I look for the biaxial strain in the (0001) plane at which the density of LaYAl2O6 (R32) comes to 6.152 g/cm³, within 0.020 g/cm³, using PBEsol in GPAW 26.7.0. The available settings are -2, -1, 0, +1 and +2 %, and I have no runs between them.

My first run is at −1 % and yields 6.049 g/cm³.

The value so far is too low. Since stretching a crystal usually lowers its density, I moved to −2 %, which gave 6.139 g/cm³. That is close enough to the target of 6.152 g/cm³, and the search ends here.